For ZrNbN2 (P4/mmm), the mean nearest-neighbour distance should reach 2.2505 Å, within 0.0050 Å. The task is to find the biaxial strain in the (110) plane at which this happens. Each run is a SevenNet-l3i5 calculation in SevenNet 0.13.0. Runs are possible only at the following settings: -3.6, -2.4, -1.2 and 0 %.

The search begins at 0 %. Here the result is 2.2605 Å.

So far the result is too high. Since stretching a crystal usually moves its atoms apart, the next setting should be -1.2 %. The run with -1.2 % gives 2.2334 Å. No setting meets the target of 2.2505 Å. It falls between the results for -1.2 % and 0 %, which are neighbours. Both results miss the tolerance. The best choice is 0 %, which gives 2.2605 Å. Linear interpolation puts the target at about -0.4 %.